Goal: a mean nearest-neighbour distance of 2.8390 Å for MgTl (CsCl type), within 0.0100 Å, by varying the share of Tl replaced by Ag. All runs use PBEsol in Quantum ESPRESSO 7.5. Only the settings 0, 25, 75 and 100 % are available for runs.

The first run, at 75 %, gives 2.9056 Å. The result lies above the target, and a single run gives no direction. The run at 25 % gives 3.0511 Å. From a straight line through the last two results, the target lies near 98 %. At 100 %, the closest available setting, the result is 2.8419 Å. With this result inside the tolerance, the search for 2.8390 Å is complete.